**The maximum zone-centre phonon frequency without LO shift across crystals of space group P3m1: finding a match to a target**

We have 11 crystals of space group P3m1 and want one with a maximum zone-centre phonon frequency without LO shift of 594.9 cm⁻¹, give or take 10.0 cm⁻¹. The maximum zone-centre phonon frequency without LO shift is obtained from SevenNet-0 calculations in SevenNet, for one candidate after another. Earlier calculations give the following values of bulk modulus for the candidates.

```
candidate  bulk modulus (GPa)
MgHg7O8                  82.6
HfSi3C4                 206.5
MgZnCd2O4               101.7
NaCoCuS2                 42.8
ZnBeS2                   75.8
In2NiAgPd                92.8
ScGaN2                  143.1
AlCoNi                  161.5
Al6CoNiRu               123.4
Zn2CdHgS4                56.1
ZrHfVO6                 217.8
```

For crystals of space group P3m1, previous results suggest that the maximum zone-centre phonon frequency without LO shift is mostly higher where the bulk modulus is higher. The choice is guided by this.

We calculate ZnBeS2 first and obtain 526.7 cm⁻¹. To bring the value up, we pick In2NiAgPd, whose bulk modulus of 92.8 GPa is higher. This yields 189.3 cm⁻¹. This is a step in the wrong direction: In2NiAgPd departs from the target despite the rule of thumb. So the bulk modulus does not decide everything, and we carry on. To bring the value up, we pick ZrHfVO6, whose bulk modulus of 217.8 GPa is higher. This yields 595.3 cm⁻¹. That matches 594.9 cm⁻¹ within the tolerance, so this crystal is the one sought, found after three runs.